**Effect of share of P replaced by As on the shear modulus of Al3GaB2P6 (Cm)**

We want the share of P replaced by As at which Al3GaB2P6 (Cm) has a shear modulus of 49.45 GPa, to within 0.30 GPa. The runs below use PET-OMat-S in UPET. For this question, the choice is limited to 16.7, 66.7, 83.3 and 100 %, since those are the only settings at which runs are possible.

At 83.3 %, the result is 50.03 GPa.

The value is above the target. With only one point we cannot tell the direction, so we try 100 %, which gives 49.35 GPa.

This is acceptably close to the target of 49.45 GPa, so the search is complete.